# Finding the pressure that gives TiAl2CoNi2 (Amm2) a wanted lattice parameter a

The task: find the pressure at which TiAl2CoNi2 (Amm2) has a lattice parameter a of 4.035 Å, to within 0.003 Å. Each run is an r2SCAN calculation in VASP. Keep in mind that runs can be done at 0, 4, 8 and 12 GPa and nowhere in between.

We start at 0 GPa and get 4.058 Å.

Because pressure usually shortens the lattice parameters, a value that is too high points to 4 GPa. That run gives 4.035 Å.

This is within the tolerance, so the search stops here.